The aim here is a mean nearest-neighbour distance of 2.3580 Å for InS (Pnnm), to within 0.0090 Å, by adjusting the share of In replaced by Ga. Each trial is a calculation with PBEsol in VASP 6.6.1. It helps to keep in mind that the calculations cover just 0, 25, 50, 75 and 100 %, and nothing beyond these settings.

At 50 %, the starting point, the result is 2.3822 Å. The value is above the target, but from one run we cannot yet tell which way the setting should change. A second run at 75 % gives 2.3546 Å. The target of 2.3580 Å has now been reached closely enough, and the search finishes after two runs. An interpolation between the runs suggests that the value would be exactly 2.3580 Å at about 71.9 %.